The question is at which pressure the lattice parameter b of Hf2GeO6 (C222) comes to 10.025 Å, within 0.005 Å. The runs use PBEsol in VASP. Calculations can be done at 0, 0.5, 1 and 2 GPa and at no other setting.

At 0 GPa, the first run gives 10.050 Å.

The value is too high. We know that pressure usually shortens the lattice parameters. So we move to 1 GPa. The result is 10.005 Å.

The last two runs define a straight line. It meets the target near 0.56 GPa. The closest setting is 0.5 GPa, which gives 10.025 Å.

The target 10.025 Å is met within the tolerance. The search ends here.